Sought: the strain along [110] under uniaxial stress that gives WO3 (P4/nmm) a volume per atom of 14.14 Å³, within 0.01 Å³. All runs were made with PET-MAD-S 1.6 in UPET. No settings other than 0, +1, +2 and +3 % were considered in the calculations.

A first run is made at +2 %. It gives 14.06 Å³.

The next run used +3 %, which gave 14.14 Å³. This setting was chosen on the side indicated by physics, since stretching a crystal usually gives it more volume and the preceding value was too low. The target 14.14 Å³ is thereby reached within the tolerance, and no further runs were made.